To see where the density of ZrHfGe2O8 (I-4) comes to 6.99 g/cm³ within 0.01 g/cm³, I varied the biaxial strain in the (001) plane and calculated each case with PBE in GPAW 26.7.0. The settings available to me are -0.8, 0, +0.8 and +1.6 %, and nothing in between.

At +1.6 %, the first result was 6.89 g/cm³. The value so far was too low. Since stretching a crystal usually lowers its density, I knew which side to go to, and the next run at 0 % gave 7.02 g/cm³.

With 0 % and +1.6 % on either side of the target, the next run was at +0.8 %. It gave 6.95 g/cm³. I could not find a setting within the tolerance. The target, 6.99 g/cm³, lies between what I got for 0 % and for +0.8 %, which are next to each other in the list. 0 % is closer, with 7.02 g/cm³, and linear interpolation suggests the target would be reached near +0.34 %.